### Finding the biaxial strain in the (111) plane at which ZrPtGe (half-Heusler) attains a target Young's modulus

At what biaxial strain in the (111) plane does the Young's modulus of ZrPtGe (half-Heusler) come to 179.22 GPa, within 0.90 GPa? Calculations with PBEsol in Quantum ESPRESSO provide the answer. I could run the calculations only at the following settings: -2, -1, 0, +1 and +2 %.

The first run, at 0 %, gave 171.94 GPa. The result lay below the target, and with only one run the direction was unclear. A run at +2 % gave 160.81 GPa. According to a linear estimate, the target lies at about -1.3 %. The run at -1 %, as close to this as the settings allow, gave 175.87 GPa. A straight line through the last two runs reaches the target at about -1.7 %. The nearest available setting is -2 %, and it gave 178.65 GPa. This is within the tolerance, so the search ended there after four runs.